Take Ta2NbMoP4 (P3m1). We change its biaxial strain in the (0001) plane until the mean nearest-neighbour distance is 2.5169 Å, within 0.0010 Å. The calculations are PET-OMAD-S, done in UPET 0.3.1. The catch is that runs exist for 0, +1.5, +3 and +4.5 % and for nothing in between.

Start with +3 %. The value comes out at 2.5069 Å. The value came out too low. What we know is that stretching a crystal usually moves its atoms apart. So +4.5 % is the sensible next step. It gives 2.5169 Å. That result falls inside the tolerance. The search ends here, with two runs in total.